Among 10 crystals that contain silicon, the aim was to find one with a minimum optical phonon frequency of 48.0 cm⁻¹ within 3.0 cm⁻¹. The minimum optical phonon frequency was calculated for one candidate at a time with GFN1-xTB in tblite.

The mean atomic mass was already known for every candidate and is listed below.

```
candidate         mean atomic mass (u)
Si7GeSnC7 (P3m1)                    30
Si3Sn (Pmn2_1)                      51
Si2GeSn5 (Cm)                       90
Si5PbC6 (Cm)                        35
NbSi3C4 (P-4m2)                     28
Si5Sn (Imm2)                        43
Si3Ge4Sn (I-42m)                    62
Si4Ge5Sn (R3m)                      59
Si3GeSnC3 (Pmm2)                    39
SiSn (P-6m2)                        73
```

The choice was guided by earlier results for crystals that contain silicon, in which a higher mean atomic mass mostly went with a lower minimum optical phonon frequency.

The first candidate was Si5Sn, for which the minimum optical phonon frequency came out as 73.4 cm⁻¹. The result was too high, so a crystal with a higher mean atomic mass was chosen next: Si4Ge5Sn, with a mean atomic mass of 59 u. It gave 32.4 cm⁻¹. From the last two results, a straight line indicated a mean atomic mass of about 53 u. Of the crystals not yet calculated, Si3Sn (51 u) was closest and gave 40.4 cm⁻¹. No further candidate was calculated. Taken together, the results and the search rule indicated mean atomic mass between 43 u and 51 u for the wanted crystal, yet no untried candidate had a value there. Of all the results, that of Si3Sn came closest, with 40.4 cm⁻¹.